Goal: a lattice parameter a of 3.2505 Å (within 0.0008 Å) for AlBP2 (P-3m1), to be reached by adjusting the pressure. All runs used PBE+D3(BJ) in GPAW. Runs were possible only at 0, 0.5, 1 and 1.5 GPa.

The first run, at 1 GPa, gave 3.2400 Å. So far the result was too low. It is known that pressure usually shortens the lattice parameters. On that basis 0 GPa was chosen next. It gave 3.2504 Å. This result was close enough to the target of 3.2505 Å, within the tolerance, and the search was finished.